The band gap of Zn2As3I (C2/c) as a function of strain along [010] under uniaxial stress

We want to find the strain along [010] under uniaxial stress at which Zn2As3I (C2/c) has a band gap of 0.905 eV, to within 0.004 eV. The calculations use PBE+D3 in CP2K. Keep in mind that the runs are limited to -1.5, -0.75, 0, +0.75 and +1.5 %.

Our first calculation is at 0 %, and it gives 0.946 eV.

This lies above the target. To see which way the value moves, we run at +1.5 % as well and get 0.905 eV. That meets the target, so we stop after two runs.